**Search over strain along [0001] under uniaxial stress for a wanted volume per atom of SrCaTeS (R3m)**

What strain along [0001] under uniaxial stress brings the volume per atom of SrCaTeS (R3m) to 30.531 Å³, within 0.030 Å³? This was settled by calculations with PBE, using SIESTA 5.4.2. The answer has to be looked for among -2, -1, 0, +1 and +2 %, since runs are possible at these settings only.

The first run, at -2 %, gave 29.994 Å³. So far the value is too low. The next setting, -1 %, was picked on the side indicated by the fact that stretching a crystal usually gives it more volume, and it gave 30.125 Å³. The last two runs, joined by a straight line, reach the target at about +2.1 %. The run at +2 %, the nearest available setting, gave 30.517 Å³. This agrees with the target of 30.531 Å³ within the tolerance. In total, three runs were made.